Finding a crystal with a given ionisation energy among films that contain barium

The aim is to find which of 12 films that contain barium has an ionisation energy of 6.685 eV, within 0.100 eV. The ionisation energy is calculated with PBE in GPAW 26.7.0, one candidate at a time. Earlier calculations provide the band gap for every candidate. These values are collected in the following table.

| candidate | crystal structure | film | band gap (eV) |
|---|---|---|---|
| BaCd2Sb2(10-11) | P-3m1 | 3.7 Å | 0.682 |
| BaCeO2F2(11-20) | R3m | 4.1 Å | 2.135 |
| BaSnF6(11-20) | R-3 | 3.8 Å | 5.537 |
| BaHCl(100) | P4/nmm | 11.1 Å | 3.463 |
| BaLiBi(10-10) | P-62m | 7.3 Å | 0.416 |
| BaClF(100) | P4/nmm | 8.9 Å | 5.099 |
| Ba4In2Te2S5(100) | P4/mbm | 4.2 Å | 1.636 |
| BaAg2SnS4(001) | I222 | 4.2 Å | 1.903 |
| Ba2SO(11-20) | P3m1 | 9.2 Å | 2.144 |
| BaI2(001) | Pnma | 10.8 Å | 4.080 |
| BaSrH4(101) | P4/mmm | 10.6 Å | 1.467 |
| BaSe(001) | rock salt | 6.7 Å | 2.146 |

Previous work on films that contain barium indicates that a larger band gap usually accompanies a higher ionisation energy. This relation helps decide which candidate to try next.

Starting with BaSnF6(11-20), we obtain 9.016 eV. The value is above the target. The next candidate therefore has a smaller band gap: BaHCl(100), at 3.463 eV, gives 4.750 eV. Joining the last two results with a straight line points to a band gap of about 4.404 eV. Among those still untried, BaI2(001) (4.080 eV) is nearest, and its result is 6.620 eV. That value is close enough to the target of 6.685 eV, so this crystal is the one sought.